**SiGe6Sn3 (R3m): adjusting the biaxial strain in the (0001) plane to reach a given volume per atom**

We want to know the biaxial strain in the (0001) plane for which the volume per atom of SiGe6Sn3 (R3m) comes to 25.4 Å³ within 0.1 Å³. Calculations with LDA, carried out in SIESTA 5.4.2, will tell us. You are limited to the settings -1, -0.5, 0, +0.5 and +1 %, and no runs can be made at values in between.

As a starting point we take 0 %, and the result is 25.8 Å³.

Since the value is too high and stretching a crystal usually gives it more volume, there is no need to test settings on the other side. The next run, at -1 %, produces 25.4 Å³. This result is within the tolerance, which completes the search.